We want to know at what pressure the lattice parameter a of ZrHfO4 (Cmmm) comes to 6.7405 Å, give or take 0.0070 Å. To find out, we run PBEsol in Quantum ESPRESSO. The settings we are able to run are 0, 4, 8 and 12 GPa, and no others.

We start at 0 GPa and get 6.8372 Å. We know that pressure usually shortens the lattice parameters. With the current value too high, that points towards 4 GPa, and the run there gives 6.7881 Å. Drawing a straight line through the last two results, the target lies near 7.9 GPa. The nearest available setting, 8 GPa, gives 6.7430 Å. The result lies within the tolerance, which completes the search.